Candidate search for a given effective hole mass among crystals of space group Imm2

Among 11 crystals of space group Imm2, one with an effective hole mass of 0.56 mₑ ± 0.07 mₑ is sought. Each candidate is calculated in turn, using GLLB-SC in GPAW. Geometry relaxation was done separately, with PBE.

Band gap from earlier calculations, by candidate:

```
candidate  band gap (eV)
Ga5SbP4             1.00
Mg4Te2SeS           2.61
Si3Ge3N8            3.81
ScPb2SbO6           4.87
ZnCdHgTe3           0.51
AlGa2As3            1.39
MgZnPbS3            1.40
MgPb2SeS2           1.52
HfTi2GeO8           3.50
HfGeSn2O8           3.51
AlGa4P5             2.61
```

Guide for the choice: in earlier results on crystals of space group Imm2, those with a larger band gap mostly had a larger effective hole mass.

The first candidate is Ga5SbP4, with an effective hole mass of 0.29 mₑ.

Below target. MgPb2SeS2, whose band gap is larger at 1.52 eV, gives 0.37 mₑ.

The value is too low. Mg4Te2SeS, with a larger band gap of 2.61 eV, comes next and gives 0.60 mₑ.

This crystal matches the target of 0.56 mₑ. The search ends after three runs.